We want the pressure at which the lattice parameter c of SrLi2SnS4 (I-42m) reaches 7.8195 Å, within 0.0100 Å. optB88-vdW calculations in CP2K answer this. Only a fixed set of settings is available: 0, 1, 2 and 3 GPa.

We start at 0 GPa. The result is 8.0275 Å. Our current result is too high. Because pressure usually shortens the lattice parameters, we choose 1 GPa next. That run gives 7.9204 Å. The linear estimate from the last two runs is about 1.9 GPa. The nearest setting we can use is 2 GPa. The result is 7.8258 Å. This is close enough. We end the search here.

Read the table from top to bottom to follow the runs as they happened.

| pressure (GPa) | c (Å) |
|---|---|
| 0 | 8.0275 |
| 1 | 7.9204 |
| 2 | 7.8258 |